# Looking through crystals of space group R-3m for the right mean nearest-neighbour distance

Here the task was to find, among 11 crystals of space group R-3m, a crystal with a mean nearest-neighbour distance of 2.74 Å (tolerance 0.04 Å). We worked through them one by one with LDA calculations in GPAW. This was the mean atomic mass we already knew for each candidate:

```
candidate  mean atomic mass (u)
NiCu                       61.1
ZrTaC2                     74.0
K3Cu3P2                    46.2
LuAgO2                     78.7
CdHgS2                     94.3
KTlTeCl6                   64.9
Pb2SeS                    131.4
CuScO2                     35.1
MgZnO2                     30.4
ZnPbSe2                   107.6
BaPb3                     189.7
```

We relied on a trend from earlier results for crystals of space group R-3m: a higher mean atomic mass mostly came with a larger mean nearest-neighbour distance.

Our first calculation was for BaPb3 and gave a mean nearest-neighbour distance of 3.32 Å. Since the result was above the target, we moved to a lower mean atomic mass and took Pb2SeS (131.4 u), which gave 2.95 Å. The linear estimate from the last two results gave a mean atomic mass of about 98.3 u for the target. Nearest among the rest was CdHgS2, at 94.3 u, with a result of 2.68 Å. We drew a straight line through the last two points, which hit the target at a mean atomic mass of about 102.5 u. The closest remaining candidate was ZnPbSe2 (107.6 u), and it came out at 2.73 Å. So this was the crystal we had been looking for.